**Locating a wanted Drude plasma energy among crystals of space group Cmcm**

Which of 10 crystals of space group Cmcm has a Drude plasma energy of 3.639 eV, within 0.200 eV? The Drude plasma energy is calculated with PBEsol in the unnamed code, one candidate at a time. Earlier calculations provide the volume per atom for every candidate, as listed in the table.

\begin{tabular}{lr}
\hline
candidate & volume per atom (Å³) \\
\hline
NiCu2 & 10.955 \\
AlCu2 & 12.240 \\
LaAu & 26.610 \\
NbC & 11.998 \\
InAg2 & 18.293 \\
NbB & 11.221 \\
Pt2W & 15.011 \\
Rh2W & 14.093 \\
CaGe & 24.013 \\
YGe & 22.014 \\
\hline
\end{tabular}

Since earlier results for crystals of space group Cmcm show that those with a larger volume per atom mostly have a lower Drude plasma energy, the volume per atom of each candidate offered a guide to where its Drude plasma energy would lie. Starting with CaGe, the calculation gives 3.240 eV. The result lies below the target. The next candidate therefore has a smaller volume per atom: YGe, at 22.014 Å³, which gives 3.774 eV. This matches the target of 3.639 eV, so the search stops with this crystal.